To pin down the strain along [1-100] under uniaxial stress at which BN (P6_3/mmc) had a minimum direct gap of 3.403 eV, within 0.004 eV, a series of LDA runs was made in PySCF 2.15.1. All crystal structures had been relaxed beforehand using rev-vdW-DF2. Only a fixed set of settings was available for the simulations: -0.8, 0, +0.8 and +1.6 %.

The search began at +0.8 %, which gave 3.352 eV. Too low, and with only one point the direction was unknown. A second run at +1.6 % gave 3.320 eV. Fitting a straight line to the last two runs gave an estimate of about -0.48 %. The closest available setting was -0.8 %, and it yielded 3.405 eV. The value was within the tolerance of the target, which ended the search after three runs.